Aim: the thickness of a film with (111) faces that brings the mean nearest-neighbour distance of Mo (bcc) to 2.6009 Å, within 0.0020 Å. Method: spline MEAM in LAMMPS. The set of settings I can compute is fixed to 4.5, 6.3, 8.1 and 9.9 Å, and no other setting can be checked.

My first calculation is at 4.5 Å, with a result of 2.5089 Å. 6.3 Å is my second choice: the first run sat at one end of the available settings and returned a value that was too low, so the remaining options all lie on one side. The run with 6.3 Å gives 2.5997 Å. This is within the tolerance, so I stop here.